## Tuning the volume per atom of CrMoSb4 (P2) by biaxial strain in the (010) plane

The task is to find the biaxial strain in the (010) plane that brings the volume per atom of CrMoSb4 (P2) to 23.080 Å³ within 0.030 Å³. To this end, calculations were performed with PET-OMat-S in UPET 0.3.1. It should be noted that results can be obtained only at -3, -2, -1 and 0 %.

The initial run was made at 0 % and produced 23.350 Å³.

It is established that stretching a crystal usually gives it more volume. Given that the value so far is too high, the next setting to examine is -1 %, and its result is 23.070 Å³.

This value agrees with the target of 23.080 Å³ within the tolerance, and the search ends here.

Between the runs, an interpolation places the exact value of 23.080 Å³ at about -0.96 %.